### Finding the pressure at which HgPbSe2 (P-6m2) reaches a target density

The question for HgPbSe2 (P-6m2) is this: at which pressure does its density come to 7.4 g/cm³, within 0.1 g/cm³? Calculations with PBE+D3(BJ) in VASP 6.6.1 will tell us. In answering this, we are restricted to the settings at which a run can be made, namely 0, 0.5, 1 and 2 GPa.

We begin at 0 GPa, where the calculation yields 7.0 g/cm³. So far the result is too low. Physics tells us that pressure raises the density, and following that hint we move to 0.5 GPa, where the value comes out at 7.1 g/cm³. A linear estimate from the last two runs places the target near 2.00 GPa. The nearest setting we can use is 2 GPa, and there the calculation gives 7.4 g/cm³. Since this is within the tolerance of the target, the search ends at this point.

The table below collects all of the runs just described, listed in the order in which they were carried out.

```
pressure (GPa)  density (g/cm³)
0                           7.0
0.5                         7.1
2                           7.4
```